Here is how I looked for the thickness of a film with (10-10) faces that brings the minimum direct gap of InSb (wurtzite) to 1.36 eV, within 0.05 eV. All runs used HSE06 in VASP 6.6.1. For the geometries, I used structures relaxed with PBEsol. Runs are possible at 4, 8, 12 and 15.9 Å and at no setting in between.

The run at 4 Å came first, with 2.04 eV. After the first result came back too high at an end of the range, the search could only go one way. 8 Å was next in line and returned 1.34 eV. Since that falls inside the tolerance, no further runs were needed. In total it took two runs.